For PdTe (NiAs type), which biaxial strain in the (0001) plane gives a strain normal to the plane of -0.862 %, within 0.200 %? We answer this with calculations in the unnamed plane-wave code, using r2SCAN. Runs are possible at -1.5, -0.75, +0.75 and +1.5 % and at no other settings.

Starting at -0.75 %, we obtain 0.851 %.

The value so far is too high. Since a crystal that is stretched in a plane usually gets thinner across it, the next setting to try is +0.75 %, which gives -0.770 %.

That is close enough to the target to count, and the search ends here.